The task is to set the biaxial strain in the (10-10) plane so that the mean nearest-neighbour distance of IrRu (WC type) is 2.6688 Å, give or take 0.0020 Å. We use PET-OMat-S calculations in UPET 0.3.1. The runs are limited to -1, -0.5, 0, +0.5 and +1 %.

The first run is at 0 %. It gives 2.6884 Å. It is known that stretching a crystal usually moves its atoms apart. The current value is too high, so the next setting was −0.5 %. This run gave 2.6780 Å. We draw a straight line through the last two results. It meets the target at about −0.94 %. So we run at −1 %, the closest available setting, and get 2.6676 Å. This is within the tolerance, and the search is finished.

Table of all runs, in the order they were carried out:

| strain (%) | mean nearest-neighbour distance (Å) |
|---|---|
| 0 | 2.6884 |
| −0.5 | 2.6780 |
| −1 | 2.6676 |